### Which of the crystals that contain tellurium has the wanted minimum direct gap

Which of 12 crystals that contain tellurium has a minimum direct gap of 0.432 eV, within 0.050 eV? We calculate the minimum direct gap one candidate at a time with PBE in GPAW 26.7.0. The relaxed structures come from PBEsol. The mean atomic mass of each candidate is already known:

| candidate | mean atomic mass (u) |
|---|---|
| NaPTeSe (P3m1) | 65.1 |
| GaBTeO2 (Cc) | 48.0 |
| SrTe2C2N2 (C2/c) | 56.4 |
| MgHg2Te3 (I-4m2) | 134.7 |
| Cd4Te3Se (P3m1) | 113.9 |
| ZnCdHgTe3 (Imm2) | 126.9 |
| NaAlTe2 (I4/mcm) | 76.3 |
| In2Te3 (P6_1) | 122.5 |
| Zn4Te3S (P-43m) | 84.5 |
| BeCd3TeSe3 (P3m1) | 88.8 |
| Ge3SnTe2Se2 (Cm) | 93.7 |
| GeTeO4 (Cmmm) | 44.0 |

Among crystals that contain tellurium, mean atomic mass and minimum direct gap mostly move in opposite directions: a higher mean atomic mass tends to mean a smaller minimum direct gap. This guides our choice.

The search begins with GaBTeO2. The result is 1.168 eV. The value is above the target. We move to a higher mean atomic mass and try BeCd3TeSe3 (88.8 u), which gives 0.919 eV. Too high. Next is Cd4Te3Se, whose mean atomic mass is higher, at 113.9 u. The result is 0.427 eV. That is the crystal we were after. The search ends.